There are 10 crystals of space group P4/mmm to choose from, and the target is a mean nearest-neighbour distance of 2.7129 Å, within 0.0200 Å. Each candidate gets its own PET-OMat-S calculation in UPET 0.3.1.

For every candidate, the mean atomic mass is known in advance, as follows.

| candidate | mean atomic mass (u) |
|---|---|
| TaRhW2 | 162.9 |
| Mn2Ni9Pt | 69.4 |
| Sr2HfTaO6 | 63.1 |
| Zn3PtTeSe3 | 94.5 |
| ScTi2BiO6 | 44.6 |
| Ba2Ca2HgPd3O8 | 62.7 |
| Al2Rh | 52.3 |
| ZnCu | 64.5 |
| Al3PtRu2 | 79.7 |
| Mg6Zn2GaN | 36.0 |

Guided by earlier results for crystals of space group P4/mmm, the search relies on the finding that those with a higher mean atomic mass mostly show a larger mean nearest-neighbour distance. Starting with Mg6Zn2GaN, the calculation gives 2.4368 Å. Below the target, then. Next in line is Al3PtRu2, chosen for its higher mean atomic mass of 79.7 u, and it gives 2.5850 Å. Since the value is below the target, Zn3PtTeSe3 follows, its mean atomic mass of 94.5 u being higher. It returns 2.7185 Å. This crystal fits, and the search ends here.